# Selection among crystals of four elements by Young's modulus

A crystal is sought among 12 crystals of four elements whose Young's modulus lies within 10 GPa of 56 GPa. The candidates are calculated in turn with MACE-MPA-0, run in MACE.

For each candidate, the table lists the volume per atom obtained in earlier calculations.

```
candidate            volume per atom (Å³)
HfNbPb2O6 (I4mm)                   14.453
CrFe2CoNi8 (P4/mmm)                11.157
Hf2SiSnO8 (Cmm2)                   11.372
YSc3In2P6 (C2/m)                   20.544
Y2ScGaN4 (R3m)                     12.637
YFeNi3Cu (P-6m2)                   14.244
Al3SbAsP (Pmm2)                    24.160
Ti2NbVN4 (C2/m)                     9.643
CoNi2Cu3Sn2 (Pm)                   13.474
Ta2NbCo12W (I4/mmm)                12.072
Li2HgSiSe4 (I-42m)                 24.706
KNb2BiO6 (Fm-3m)                   13.586
```

For crystals of four elements, earlier results suggest that a larger volume per atom usually comes with a lower Young's modulus, so the choice follows that trend.

The first candidate is KNb2BiO6. Its Young's modulus comes out as 168 GPa. This is too high, so a crystal with a larger volume per atom is taken next: YSc3In2P6, with 20.544 Å³. It gives 106 GPa. The result is above the target. The next candidate should have a larger volume per atom, and Al3SbAsP (volume per atom 24.160 Å³) gives 89 GPa. The last value is too high. Choosing a larger volume per atom leads to Li2HgSiSe4, with a volume per atom of 24.706 Å³, which gives 39 GPa. The search ends here without a result. According to the results so far and the rule that guided the search, the volume per atom of the wanted crystal should lie in the interval from 24.160 Å³ to 24.706 Å³. No untried candidate has a volume per atom in that interval. The closest value, 39 GPa, belongs to Li2HgSiSe4.